## Which of the crystals that contain nickel meets the Young's modulus requirement

We look for a crystal with a Young's modulus of 220.2 GPa, within 4.0 GPa, among 12 crystals that contain nickel. Candidates are calculated one at a time with SevenNet-l3i5, using SevenNet. From earlier calculations, the volume per atom is already known for each candidate. The values are as follows.

| candidate | structure | volume per atom (Å³) |
|---|---|---|
| InNi3Sn2 | P6/mmm | 17.561 |
| FeNiPdPt | Pmmm | 13.733 |
| CoNiPt2 | I-4m2 | 13.477 |
| Hf6CoNi3Si6 | Cm | 15.278 |
| Ni4Pt2Si3 | Amm2 | 12.889 |
| Ni3Sn2Sb | P6/mmm | 17.906 |
| Ni2WSn | Heusler | 14.186 |
| LaDyNi2C4 | Amm2 | 13.062 |
| MnCoNi3Pd3 | Pmm2 | 12.943 |
| Co3Ni2Ag | P-3m1 | 12.013 |
| NiPt3Si3Ge | Pm | 14.979 |
| FeCoNi2 | R-3m | 10.912 |

Earlier results for crystals that contain nickel show that those with a larger volume per atom mostly have a lower Young's modulus. This guides the choice of candidates. The search begins with FeNiPdPt. Its Young's modulus is 161.6 GPa. The result is below the target. We therefore move to a crystal with a smaller volume per atom, namely FeCoNi2 (10.912 Å³), which gives 218.8 GPa. This crystal meets the requirement, and the search ends here.